Tuning the volume per atom of SiGe (P-3m1) through the biaxial strain in the (11-20) plane

We now ask at which biaxial strain in the (11-20) plane the volume per atom of SiGe (P-3m1) reaches 22.237 Å³, to within 0.040 Å³, and we answer this with calculations using PBE in VASP. Here the choice is limited: a run can be performed at 0, +0.8, +1.6 and +2.4 %, and at no other setting.

Our first run is made at 0 % and returns 21.934 Å³. We know that stretching a crystal usually gives it more volume. With the current value too low, this points us toward +1.6 %, and the run there gives 22.503 Å³.

The straight line through the two most recent runs crosses the target at about +0.85 %. Taking the closest available setting, +0.8 %, we find 22.215 Å³. This meets the target of 22.237 Å³ within the tolerance, which brings the search to an end.